Suppose we need a crystal with a band gap of 0.8 eV, within 0.1 eV, and we have 10 crystals that contain sulfur to choose from. The band gap is calculated with PBEsol+D3(BJ) in VASP 6.6.1, one candidate at a time. For these calculations we started from crystal structures that had been relaxed with PBEsol. The following table lists the candidates together with their mean atomic mass, which is already known.

| candidate | structure | mean atomic mass (u) |
|---|---|---|
| Zn5Te2S3 | C2 | 67.83 |
| Ag2SeC2SN2 | Pm | 47.35 |
| Zn5Se2S3 | C2 | 58.10 |
| HgS | P6_3mc | 116.33 |
| AgBiS2 | R-3m | 95.24 |
| Cu2SeC2SN2 | Pm | 36.27 |
| CsHSO4 | P2_1/c | 32.85 |
| LiGaS2 | P2_1 | 35.20 |
| BaSeS3 | P2_1/m | 62.50 |
| Zn2TeS | P3m1 | 72.60 |

We can let earlier results guide the search. Among crystals that contain sulfur, those with a higher mean atomic mass have mostly shown a smaller band gap. The first candidate is Zn2TeS, and the calculation gives a band gap of 0.3 eV. To bring the value up toward the target, we pick a crystal with a lower mean atomic mass, namely BaSeS3 with 62.50 u. It yields 0.8 eV. This crystal therefore meets the target of 0.8 eV within the tolerance, and the search stops after two runs.